Using SevenNet 0.13.0 with SevenNet-0, we calculate the Debye temperature of 8 crystals of space group Cmmm that contain oxygen, one at a time, until one reaches 343.9 K within 10.0 K. The table below lists the mean nearest-neighbour distance for every candidate, taken from earlier calculations.

```
candidate   mean nearest-neighbour distance (Å)
Cr2SO9                                   1.7252
La4TeSO4                                 2.5992
BaSrPb2O6                                2.3003
ScTaO4                                   2.0149
Ba3ZrSn2O9                               2.2649
VGeO4                                    1.9226
Sr3TiRu2O9                               2.1289
Zn2PbO4                                  2.0063
```

We are guided by a trend from earlier results for crystals of space group Cmmm that contain oxygen: a larger mean nearest-neighbour distance mostly comes with a lower Debye temperature.

ScTaO4 comes first, and its Debye temperature is 507.6 K. The result is above the target. Next is Ba3ZrSn2O9, with a larger mean nearest-neighbour distance of 2.2649 Å, giving 479.4 K. To bring the value down, the search moves to a larger mean nearest-neighbour distance and takes La4TeSO4 (2.5992 Å), which gives 216.7 K. Since the value falls short, we try BaSrPb2O6, whose mean nearest-neighbour distance is smaller at 2.3003 Å. It gives 337.4 K. This crystal is the one we were looking for, and the search ends here after four runs.